# Finding the biaxial strain in the (001) plane that gives Zr2Ir (I4/mcm) the wanted density

We want to find the biaxial strain in the (001) plane at which Zr2Ir (I4/mcm) has a density of 10.60 g/cm³, give or take 0.01 g/cm³. To find it, we run PBEsol in VASP 6.6.1. Runs exist for -0.5, 0, +0.5 and +1 %. Those are the only settings we can pick from.

So first we try 0 %. That gives 10.53 g/cm³. The value so far is too low. We know that stretching a crystal usually lowers its density, so the next setting should lie on the side that corrects this. That points to −0.5 %, which gives 10.59 g/cm³. So the result falls within the tolerance, and the search is finished after two runs.